**Candidate search for a given effective hole mass among crystals that contain gallium**

The question is which of 14 crystals that contain gallium reaches an effective hole mass of 0.182 mₑ within 0.030 mₑ. Calculations with r2SCAN+rVV10 in the unnamed plane-wave code address one candidate at a time.

Previously calculated band gaps of the candidates are as follows.

```
candidate,structure,band gap (eV)
Sc4GaN5,Immm,0.79
GaIn3Se3S,Pm,0.94
AlGaSbAs,R3m,0.79
Y3GaInN5,R3m,1.65
AlGa5N6,R3,2.75
GaInS2,P6_3mc,1.48
AlGa2In2P5,I-4m2,1.56
GaInSe2,P6_3mc,0.92
AlGa5As6,R3,1.13
GaInSeS2,Cmc2_1,1.92
LaGa2BiO6,I-42m,2.90
Al2GaSbAs2,P3m1,0.31
Sc3AlGaN5,R3m,1.08
AlGa2SbAs2,Pm,0.66
```

Guide for the choice: in earlier results on crystals that contain gallium, those with a larger band gap mostly had a larger effective hole mass.

Starting with Y3GaInN5, the calculation gives 0.676 mₑ.

A candidate with a smaller band gap should bring the value down. The next one is Sc4GaN5, whose band gap is 0.79 eV, and it gives 0.424 mₑ.

Too high. Next is Al2GaSbAs2, with the smaller band gap of 0.31 eV, giving 0.195 mₑ.

With a target of 0.182 mₑ, this crystal meets the criterion, and no further crystals are needed.